### Search over pressure for a chosen mean nearest-neighbour distance of W3MoTe8 (Pm)

At which pressure does the mean nearest-neighbour distance of W3MoTe8 (Pm) come to 2.7347 Å, within 0.0006 Å? This was answered with PBE+D3(BJ) calculations in VASP 6.6.1. Runs were possible only at 0, 0.5, 1, 1.5 and 2 GPa.

The search started at 0.5 GPa, which gave 2.7389 Å. It is known that pressure usually brings the atoms closer together. Because the current value was too high, 1.5 GPa was chosen next. It gave 2.7331 Å.

The last two results, joined by a straight line, pointed to about 1.22 GPa. The nearest setting was 1 GPa, which gave 2.7360 Å. The search ended without a match. Neighbouring settings 1 GPa and 1.5 GPa bracketed 2.7347 Å, yet both missed the tolerance. 1 GPa came nearest with 2.7360 Å, and a straight line between the two results crossed the target near 1.22 GPa.

For reference, each run is listed below in order of execution.

| pressure (GPa) | mean nearest-neighbour distance (Å) |
|---|---|
| 0.5 | 2.7389 |
| 1.5 | 2.7331 |
| 1 | 2.7360 |